### The density of states near the Fermi level of crystals that contain molybdenum compared with a target value

We look for a crystal with a density of states near the Fermi level of 0.43 states/eV per atom, allowing 0.03 states/eV per atom, among 11 crystals that contain molybdenum. One candidate at a time is calculated with PBE in VASP.

Each candidate's mean atomic mass is known from the start and appears in the following table.

```
candidate              mean atomic mass (u)
NbMo2CN2 (P3m1)                          54
Hf2Mo2C3 (R3m)                           84
VMo3N4 (P-3m1)                           49
Ti2MoN3 (P-3m1)                          39
FeMoP2 (P-3m1)                           53
PdMoSi (half-Heusler)                    77
CoMo3 (P4/mmm)                           87
TaCo3Ir3Mo (Pm)                         129
VMoB2 (I4_1md)                           42
Ca2TiMoO6 (P4/mmm)                       32
TiTaMo2 (Heusler)                       105
```

Within crystals that contain molybdenum, the density of states near the Fermi level has mostly been higher where the mean atomic mass is higher, according to earlier results. This rule, limited to crystals that contain molybdenum, steers the choice of candidates.

1. First calculated is Ca2TiMoO6, and the result is 0.25 states/eV per atom.
2. The value is too low. A higher mean atomic mass should help, so VMo3N4 (49 u) is next. Its result is 0.44 states/eV per atom.

This crystal is the one that was looked for, so the search ends here.